**A search of crystals of space group Pmm2 that contain antimony for a given maximum zone-centre phonon frequency without LO shift**

The question to be answered is which of 11 crystals of space group Pmm2 that contain antimony has a maximum zone-centre phonon frequency without LO shift of 135 cm⁻¹, within 10 cm⁻¹. The maximum zone-centre phonon frequency without LO shift is calculated for one candidate at a time with PBEsol in the unnamed plane-wave code.

The following table gives the known mean atomic mass of every candidate.

<table>
<tr><th>candidate</th><th>mean atomic mass (u)</th></tr>
<tr><td>Al2GaInSb4</td><td>90.69</td></tr>
<tr><td>In6Sb3AsP2</td><td>99.26</td></tr>
<tr><td>Ga4SbAs2N</td><td>70.56</td></tr>
<tr><td>Au3Sb</td><td>178.17</td></tr>
<tr><td>GaSbAsN</td><td>70.10</td></tr>
<tr><td>AlGa2InSb4</td><td>96.04</td></tr>
<tr><td>GaAg6Sb</td><td>104.84</td></tr>
<tr><td>GaIn3Sb3N</td><td>99.18</td></tr>
<tr><td>GaIn5SbP5</td><td>76.70</td></tr>
<tr><td>AlGaSbAs</td><td>73.35</td></tr>
<tr><td>Ga4SbAs2P</td><td>72.68</td></tr>
</table>

Among crystals of space group Pmm2 that contain antimony, a higher mean atomic mass has mostly been found to go with a lower maximum zone-centre phonon frequency without LO shift. The choice of candidates is guided accordingly.

The first candidate is GaIn3Sb3N, and its maximum zone-centre phonon frequency without LO shift is found to be 326 cm⁻¹.

This is too high, so a crystal with a higher mean atomic mass is taken next: Au3Sb, whose mean atomic mass is 178.17 u. It gives 136 cm⁻¹.

The search is concluded here, as this crystal gives the required value.